The task is to pick, from 14 crystals that contain silicon, a crystal whose band gap is 4.229 eV, give or take 0.200 eV. Each candidate is calculated in turn with HSE06@PBE, using GPAW. The crystal structures used here were relaxed beforehand with a different method, r2SCAN. The table below lists the mean atomic mass of each candidate, which is already known:

```json
[
  {"candidate": "SiPb2Se4", "structure": "P2_1/c", "mean atomic mass (u)": 108.3},
  {"candidate": "SiGe", "structure": "P3m1", "mean atomic mass (u)": 50.4},
  {"candidate": "MgSiO3", "structure": "C2/c", "mean atomic mass (u)": 20.1},
  {"candidate": "HfSi4GeN8", "structure": "Pm", "mean atomic mass (u)": 34.0},
  {"candidate": "Hf2Si3C5", "structure": "P3m1", "mean atomic mass (u)": 50.1},
  {"candidate": "Na2HgSiO4", "structure": "C222_1", "mean atomic mass (u)": 42.3},
  {"candidate": "SnSiO4", "structure": "Pmn2_1", "mean atomic mass (u)": 35.1},
  {"candidate": "SiGeO4", "structure": "P312", "mean atomic mass (u)": 27.5},
  {"candidate": "SiGe2SnO8", "structure": "Imm2", "mean atomic mass (u)": 35.0},
  {"candidate": "SiGeO4", "structure": "P6_3", "mean atomic mass (u)": 27.5},
  {"candidate": "SiGeSnO6", "structure": "Cc", "mean atomic mass (u)": 35.0},
  {"candidate": "Rb8SiGeO8", "structure": "P1", "mean atomic mass (u)": 50.7},
  {"candidate": "AuSi2N3", "structure": "Cmc2_1", "mean atomic mass (u)": 49.2},
  {"candidate": "ZnSiO3", "structure": "R-3c", "mean atomic mass (u)": 28.3}
]
```

Among crystals that contain silicon, a higher mean atomic mass mostly goes together with a smaller band gap, as earlier results show. This gives us a useful hint for choosing the next candidate. To begin, we calculate SiGe and obtain a band gap of 0.949 eV. Too low. So the next pick has a lower mean atomic mass. MgSiO3, with 20.1 u, gives 6.591 eV. Joining the last two results with a straight line points to a mean atomic mass near 32.8 u. We choose HfSi4GeN8, whose mean atomic mass of 34.0 u is closest, and get 4.287 eV. This lies close enough to 4.229 eV, so the search ends with this crystal after three runs.